**Screening crystals that contain tin by density**

Using PET-OMAD-S in UPET, we work through 14 crystals that contain tin, one at a time, in search of a density of 4.39 g/cm³ within 0.30 g/cm³. The table below lists the known mean atomic mass of every candidate.

```
candidate             structure  mean atomic mass (u)
SrSnO3         cubic perovskite                  50.9
Si4Ge4SnC                    Cm                  53.4
Si4SnC                     Imm2                  40.5
Sn2SbI                    P-6m2                 121.5
HfSn2                    P6_222                 138.6
BaCuSnO4                   I4mm                  54.8
Au2Sn                  P6_3/mmc                 170.9
Y3SnC                     Pm-3m                  79.5
BaAl2SnO6                P4/mmm                  40.6
Sn2SbAs                  P4/mmm                 108.5
Y2GaSn2As                  Amm2                  93.3
Cs2SnPbBr3Cl3              Cmmm                  93.8
Sn2Pb2P2BrCl               P2/m                 103.6
Si4Sn                        C2                  46.2
```

Earlier results for crystals that contain tin show that those with a higher mean atomic mass mostly have a higher density. This guides the choice of candidates.

1. Our first calculation, for BaCuSnO4, gives a density of 6.76 g/cm³.
2. The value exceeds the target, so we move to Si4SnC, whose mean atomic mass of 40.5 u is lower. It gives 3.67 g/cm³.
3. A linear estimate from the last two results places the target near a mean atomic mass of 43.8 u. The nearest remaining candidate is Si4Sn (46.2 u), which yields 3.42 g/cm³.
4. The result for Si4Sn moves away from the target, against the rule of thumb, so the mean atomic mass does not decide the matter on its own. To bring the result up, we take a crystal with a higher mean atomic mass, namely Si4Ge4SnC at 53.4 u. Its result is 4.54 g/cm³.

The value lies within the tolerance, so this is the crystal in question and no further candidates need checking.